### Tuning the density of GaIn4As2P3 (R3m) by biaxial strain in the (0001) plane

Target: a density of 5.14 g/cm³ for GaIn4As2P3 (R3m), within 0.02 g/cm³. Setting varied: biaxial strain in the (0001) plane. Method: PBEsol in VASP. Keep in mind that the calculations are available at -2.4, -1.2, 0, +1.2 and +2.4 % and at no other settings.

At 0 %, the result is 5.04 g/cm³. The current value is too low, and stretching a crystal usually lowers its density. This points to -2.4 % as the next setting. The run gives 5.21 g/cm³. The last two runs suggest, by a straight line, a setting of about -1.4 %. At -1.2 %, the closest available, the result is 5.13 g/cm³. The target is met at -1.2 %, with 5.13 g/cm³.